Among 10 sheets that contain tellurium, we seek an ionisation energy of 5.177 eV, within 0.040 eV. Each trial is one PBEsol calculation in VASP 6.6.1. Start from band gap, known for each candidate from earlier calculations.

```
candidate    band gap (eV)
PtSnTe4                0.0
Hf3TeSe2S3             0.4
Pt3Te2Se4              1.1
Sc2Te3                 0.4
Al7GaTe4Se4            1.4
In2Te5                 1.1
ZnTe                   0.9
InSiTeS2               1.5
LiSbTeSe               0.2
Bi2TeSe2               1.1
```

Use the trend found earlier for sheets that contain tellurium: a larger band gap mostly means a higher ionisation energy. We start with In2Te5: 4.977 eV. Since the value is too low, Al7GaTe4Se4 follows, its band gap being larger at 1.4 eV. It yields 5.165 eV. The search ends here: this crystal is the one sought, after two runs.